**Finding a crystal with a chosen effective hole mass among crystals that contain sulfur**

Among 13 crystals that contain sulfur, one with an effective hole mass of 0.53 mₑ is sought. The tolerance is 0.01 mₑ. Calculations run one by one with GPAW and TASK. Before these calculations, all structures were relaxed with PBEsol.

Each candidate has a minimum direct gap from earlier calculations. These values are collected in the table.

```
candidate    structure  minimum direct gap (eV)
ZnCd2SeS2         Imm2                     2.62
BeCd2SeS2         Imm2                     3.10
LiNbS2        P6_3/mmc                     1.84
Cd2Hg2SeS3        P3m1                     0.90
MgCdSeS           P3m1                     3.35
Zn4Te2SeS         Amm2                     2.26
NaLiS2            P3m1                     2.10
MgZn2S3           P3m1                     4.09
Cd4TeSe2S         P3m1                     1.39
Ag2HgSiTe3S         Cm                     1.03
AgHS            Pmc2_1                     2.48
Ga2CdS4            I-4                     3.78
Cd2HgSeS2         Imm2                     1.53
```

Among crystals that contain sulfur, a larger minimum direct gap mostly goes with a larger effective hole mass. This rule comes from earlier results. It is used to pick the next candidate.

The first candidate is Ag2HgSiTe3S. Its effective hole mass comes out as 0.27 mₑ.

The result falls short. Next comes NaLiS2, with a larger minimum direct gap of 2.10 eV. The calculation gives 1.32 mₑ.

The last two results, joined by a straight line, suggest a minimum direct gap of about 1.29 eV. Among those left, Cd4TeSe2S (1.39 eV) is closest, and it gives 0.38 mₑ.

The linear estimate from the last two results is a minimum direct gap of roughly 1.50 eV. Cd2HgSeS2, with 1.53 eV, is the closest of those left, and its result is 0.34 mₑ.

The result for Cd2HgSeS2 moved away from the target. This runs against the rule of thumb. So the minimum direct gap is not all that counts. The search goes on. A result that is too low calls for a larger minimum direct gap. The candidate LiNbS2 has 1.84 eV. It yields 0.53 mₑ.

The crystal matches the target within the tolerance. No further candidates are needed.